At what biaxial strain in the (100) plane does the volume per atom of Mg2GeSnO6 (Cm) reach 12.36 Å³, to within 0.02 Å³? This question is addressed here by calculations with MACE-MPA-0 in MACE. The set of settings at which calculations were possible is limited to -1.6, -0.8, 0, +0.8 and +1.6 %.

The starting point is -0.8 %, for which the calculation returns 12.12 Å³. Given that the present result is too low, and given that stretching a crystal usually gives it more volume, the appropriate next setting is 0 %. It gives 12.20 Å³.

A straight line through the preceding two runs meets the target at approximately +1.60 %. Since +1.6 % is the nearest setting available, the calculation is made there, giving 12.37 Å³. This value meets the target of 12.36 Å³ within the tolerance, so no further runs are required.